We look among 14 crystals of three elements for one with an effective hole mass of 2.71 mₑ, to within 0.06 mₑ. Each candidate is calculated separately with LAK in VASP 6.6.1. The structures used here were first relaxed with PBE. The tabulated values were then calculated on those fixed structures. From earlier calculations, the band gap of each candidate is already known:

| candidate | structure | band gap (eV) |
|---|---|---|
| Sc2GaN3 | Immm | 1.54 |
| HfGeO4 | Pnc2 | 3.90 |
| AlInO3 | R-3c | 2.85 |
| TiSiC2 | P3m1 | 1.59 |
| TiGeO4 | P2_1/c | 2.10 |
| Sc3InO6 | Cm | 4.25 |
| Zr3Si3N8 | R3 | 3.02 |
| Lu2ZnS4 | spinel | 1.59 |
| Si3Sn2C5 | P3m1 | 1.68 |
| AlB3N4 | R3m | 3.88 |
| TiSiO4 | C2 | 4.16 |
| Ag3SbSe3 | R3c | 1.07 |
| YAlN2 | I4_1/amd | 1.84 |
| KAgBr2 | P-3m1 | 2.95 |

In earlier results for crystals of three elements, candidates with a larger band gap mostly showed a larger effective hole mass. That trend guides the selection here.

1. We start with Sc2GaN3. It gives 0.48 mₑ.
2. The result falls short, so we pick Sc3InO6, with a larger band gap of 4.25 eV. Its result is 2.72 mₑ.

This crystal meets the target of 2.71 mₑ within the tolerance, so it is the one we were looking for, found after two runs.